To find a crystal among 14 crystals that contain aluminium with a maximum zone-centre phonon frequency without LO shift of 365 cm⁻¹ to within 20 cm⁻¹, sequential PBEsol calculations were carried out in the unnamed plane-wave code. The mean nearest-neighbour distance of each candidate, known from earlier calculations, is listed below.

| candidate | structure | mean nearest-neighbour distance (Å) |
|---|---|---|
| AlAgHg2S4 | I-42m | 2.368 |
| TiTaAlRu | P4mm | 2.688 |
| LuZr2AlO7 | Imma | 2.061 |
| ThAl2Au2 | P4/nmm | 2.681 |
| Al3Ni2Ru | P-3m1 | 2.500 |
| Al3Cu2Ag | P4/mmm | 2.616 |
| AlAgSeS | I2_12_12_1 | 2.361 |
| TaAlCoRh | P4mm | 2.534 |
| Al5BP6 | Cm | 2.199 |
| AlGaIn2N4 | Cm | 1.975 |
| AlPO4 | I-4 | 1.569 |
| AlCu2BSe4 | I-4 | 2.195 |
| TaNbAl2 | Heusler | 2.770 |
| LuScAl2O6 | P2_1/c | 1.848 |

For crystals that contain aluminium, earlier results indicated that the maximum zone-centre phonon frequency without LO shift was mostly lower when the mean nearest-neighbour distance was larger. The choice of candidates followed this trend.

The first candidate was AlAgSeS, with a calculated maximum zone-centre phonon frequency without LO shift of 420 cm⁻¹. This result was too high, so a crystal with a larger mean nearest-neighbour distance was taken next: Al3Ni2Ru, with 2.500 Å, gave 369 cm⁻¹. This crystal was accordingly the one sought, and no further candidates were examined after two runs.